**Tuning the mean nearest-neighbour distance of Al2SbAs (R3m) by biaxial strain in the (0001) plane**

The mean nearest-neighbour distance of Al2SbAs (R3m) should come to 2.535 Å, within 0.001 Å. The biaxial strain in the (0001) plane that achieves this is sought with PET-OMat-S in UPET. At -1.5, -0.75, 0, +0.75 and +1.5 % a run is possible, and at no other setting.

The first run, at 0 %, gives 2.542 Å.

Current value: too high. It is known that stretching a crystal usually moves its atoms apart. Accordingly, −0.75 % comes next and gives 2.535 Å.

Close enough to 2.535 Å. The search stops after two runs.